This exercise finds the pressure giving Sr2Ti2Se3O3 (Cmmm) a lattice parameter b of 9.41 Å, within 0.01 Å. All runs are PBE calculations in VASP. Only the settings 0, 1.5, 3, 4.5 and 6 GPa are available for runs.

The search begins at 3 GPa, with a result of 9.36 Å. So far the result is too low. We know that pressure usually shortens the lattice parameters. This points to 0 GPa as the next setting, which gives 9.46 Å. A straight line through the last two runs reaches the target at about 1.5 GPa. The nearest available setting is 1.5 GPa, which gives 9.41 Å. This meets the target of 9.41 Å within the tolerance, and the search stops.